The task is to find, among 13 crystals of space group R3m, one with a density of 3.928 g/cm³, within 0.100 g/cm³. Candidates are calculated one by one with PBE in VASP 6.6.1.

The mean atomic mass is known for every candidate. It is given below:

| candidate | mean atomic mass (u) |
|---|---|
| SiGe | 50.36 |
| Cd5TeSe2S2 | 91.17 |
| Be3Cd4Te6Se | 94.37 |
| BiAs | 141.95 |
| Hg4Te3Se | 158.02 |
| CaTiO3 | 27.19 |
| SiSn3Pb | 118.28 |
| AlGa2In2P5 | 55.09 |
| InB4N5 | 22.81 |
| Si5Ge3Sn2 | 59.57 |
| Ti2NbN2 | 43.33 |
| In7As5P2 | 88.59 |
| In5Sb3As2 | 108.92 |

Earlier work on crystals of space group R3m links mean atomic mass to density. A higher mean atomic mass mostly comes with a higher density. The choice of candidates follows this.

First comes CaTiO3. The calculated density is 3.784 g/cm³.

Below target. We move to a higher mean atomic mass and calculate SiGe, at 50.36 u. This gives 3.781 g/cm³.

SiGe does not follow the rule of thumb. Its result lies further from the target. The mean atomic mass is clearly not the only factor, and the search goes on. Since the result is too low, the next choice is AlGa2In2P5, with a higher mean atomic mass of 55.09 u. The calculation gives 3.974 g/cm³.

Its result meets the target of 3.928 g/cm³. This crystal is the answer.